Which of 13 crystals of space group P4/nmm reaches a mean nearest-neighbour distance of 2.694 Å, within 0.040 Å? Each candidate is calculated in turn with SevenNet-l3i5 in SevenNet. Already known for each candidate is the mean atomic mass, listed as follows.

```
candidate,mean atomic mass (u)
ZrPbS,110.16
YAgSb2,110.07
PbClF,87.22
KMgSb,61.72
CaGaC,40.60
NbCr2WN2,68.13
La2BiN,125.20
CsHfSb,144.39
KMgAs,46.11
MgSnO2,43.75
NaCuSe,55.17
LuO2,68.99
Zn3SiO5,33.80
```

In crystals of space group P4/nmm, as earlier results show, the mean nearest-neighbour distance mostly rises with the mean atomic mass, being larger where the mean atomic mass is higher, and the choice follows this. First, NbCr2WN2 is calculated, giving 2.071 Å. The result is too low, which points to a higher mean atomic mass. The next candidate is therefore ZrPbS, with a mean atomic mass of 110.16 u, and it gives 2.665 Å. With this value inside the tolerance, the search is complete after two runs.